Among 11 crystals of three elements, one is sought whose volume per atom equals 10.3 Å³ within 0.5 Å³. Each candidate is calculated in turn with PBE in VASP.

The mean atomic mass of each candidate is already known and is listed in the table below.

```
candidate  structure  mean atomic mass (u)
Li2Mn3B2        Pbam                  28.6
La2Ga10Ni     I4/mmm                  79.5
LuAlO3        I4/mcm                  50.0
BaSrO2          R-3m                  64.2
Ce3SnO8       P4/mmm                  55.6
BaRu2Bi2      I4/mmm                 151.5
ErNiGe2         Immm                  92.8
Fe2NiPt         Pmmm                  91.4
SrCo4Pb2        Fmmm                 105.4
Zn5Te3Se2       C2/m                  86.8
V4Co11Si5       R-3m                  49.6
```

Among crystals of three elements, a higher mean atomic mass has mostly gone with a larger volume per atom in earlier results, and the search makes use of this.

The first calculation is made for Ce3SnO8 and yields 13.1 Å³.

Because the last result is too high, the search moves to a crystal with a lower mean atomic mass, namely Li2Mn3B2 (28.6 u). The result is 10.1 Å³.

This crystal meets the target of 10.3 Å³ within the tolerance, and the search ends after two runs.